Our task is to find, among 10 crystals with the antifluorite structure, a crystal whose product of resistivity and mean free path equals 9.538 ×10⁻¹⁶ Ω m² within 0.100 ×10⁻¹⁶ Ω m². Calculations with r2SCAN in the unnamed plane-wave code are carried out for one candidate at a time. Earlier work has established the volume per atom of all candidates. The values are as follows.

```
candidate  volume per atom (Å³)
Ga2Pt                    17.391
Zn2Au                    18.182
In2Pt                    21.887
Al2Pt                    17.132
In2Au                    23.591
Al2Au                    18.099
Al2Cu                    15.717
Ir2Sb                    18.181
Mg2Cd                    25.095
Ga2Au                    19.011
```

The choice is guided by a tendency seen in earlier results for crystals with the antifluorite structure: a larger volume per atom mostly goes with a larger product of resistivity and mean free path. The search starts at Al2Cu, whose calculated product of resistivity and mean free path is 9.230 ×10⁻¹⁶ Ω m². Since the value is too low, the next candidate should have a larger volume per atom. We choose Al2Pt (17.132 Å³), which gives 8.218 ×10⁻¹⁶ Ω m². For Al2Pt, the value moved away from the target rather than toward it. The volume per atom is therefore not the only factor, and the search goes on. Since the value is too low, the next candidate should have a larger volume per atom. We choose In2Pt (21.887 Å³), which gives 9.579 ×10⁻¹⁶ Ω m². This crystal is therefore the one sought, and the search ends here.